### Searching crystals that contain tin for a chosen Debye temperature

Task: among 14 crystals that contain tin, find one whose Debye temperature is 125.5 K, within 10.0 K. The Debye temperature comes from MACE-MPA-0 calculations in MACE 0.3.16, done one at a time.

The mean nearest-neighbour distance of each candidate is known from earlier calculations:

```
candidate    structure  mean nearest-neighbour distance (Å)
SnS          rock salt                                2.930
Si2SnC           I-42d                                2.117
Zn3Ag3GeSn          Pm                                2.778
Si3GeSnC5       C222_1                                1.946
Sr2SnPbO6        Fm-3m                                2.246
Hf3Sn3N8          Imm2                                2.114
NiAg11Sn3Sb         Pm                                2.891
InCu3Au3Sn5       P3m1                                2.703
Ca12SiSn3O4      Im-3m                                2.623
Ge2Sn2Pb3C3       P3m1                                2.365
Yb3SnO           Pm-3m                                2.594
Si6Ge2SnC3          Cm                                2.046
Sr4TiSnO8         C2/m                                2.136
GeSn7               Cm                                2.765
```

The search relies on a trend seen in earlier results for crystals that contain tin. Those with a larger mean nearest-neighbour distance mostly have a lower Debye temperature.

For a start, Si6Ge2SnC3 is taken. Its Debye temperature is 422.9 K. Since the value is too high, InCu3Au3Sn5 is chosen next for its larger mean nearest-neighbour distance, 2.703 Å. It gives 163.6 K. A straight line through the last two results puts the target at a mean nearest-neighbour distance of about 2.800 Å. Of the remaining candidates, Zn3Ag3GeSn comes nearest, with 2.778 Å, and gives 121.4 K. That matches the target of 125.5 K, so this is the crystal sought. The search stops here.